**Screening crystals of space group Pm for a target density of states near the Fermi level**

Among 14 crystals of space group Pm, one with a density of states near the Fermi level of 0.130 states/eV per atom ± 0.030 states/eV per atom is sought. Each candidate is calculated in turn, using LDA in CP2K 2026.2. The crystal structures were relaxed beforehand with PBEsol. Candidates, with mean atomic mass as already known:

```
candidate,mean atomic mass (u)
AlGa2SbN4,43.0
Zn3InAg3Sn,94.2
FeNiP2Br2,56.0
Ti2Mo2Si3Ge,55.6
CoNi3SiPb3,110.6
CoNi3Si2Ge2,54.6
CoNi3Si3Ge,49.0
InCuAgSn,101.2
Fe3CoSe2S2,56.1
Si4GeC3,27.6
V3CoNi3Si,52.0
Zn3Ni3Ge2,64.7
Si2Ge3C3,38.8
CoNi3SiGe3,60.1
```

Earlier results for crystals of space group Pm show that those with a higher mean atomic mass mostly have a higher density of states near the Fermi level. This guides the choice of candidates.

1. FeNiP2Br2 is calculated first: 0.526 states/eV per atom.
2. Too high. Next is Si4GeC3, with the lower mean atomic mass of 27.6 u, giving 0.122 states/eV per atom.

This crystal satisfies the search for 0.130 states/eV per atom. Total: two runs.